# Finding the pressure at which W (bcc) reaches a target Fermi velocity

At which pressure does the Fermi velocity of W (bcc) reach 8.492 ×10⁵ m/s, within 0.020 ×10⁵ m/s? Calculations with PBEsol in Quantum ESPRESSO are used to find it. The choice of setting is restricted to 0, 5, 10 and 15 GPa.

The search begins at 0 GPa, which gives 8.250 ×10⁵ m/s. The value from the first run, taken at a range limit, is under the target. The search continues on the one open side with 5 GPa, which gives 8.372 ×10⁵ m/s. A linear estimate from the last two runs puts the target near 9.9 GPa. The next run is at 10 GPa, the closest setting available, and gives 8.487 ×10⁵ m/s. This matches the target within tolerance. Three runs in total.